At which biaxial strain in the (001) plane does the minimum direct gap of Ge5SnN8 (Pm) reach 1.632 eV, within 0.010 eV? This is answered here by calculations with PBEsol in Quantum ESPRESSO 7.5. For reference, the available settings are -1.2, 0, +1.2 and +2.4 %, and no others.

The search starts at 0 %, with a result of 1.583 eV. That lies too low. To see how the value responds, a second run follows at +1.2 %, giving 1.500 eV. From the last two runs, a linear estimate gives roughly -0.7 %. The next run is at -1.2 %, the nearest available setting, with a result of 1.632 eV. The result meets the target within the tolerance, which ends the search after three runs.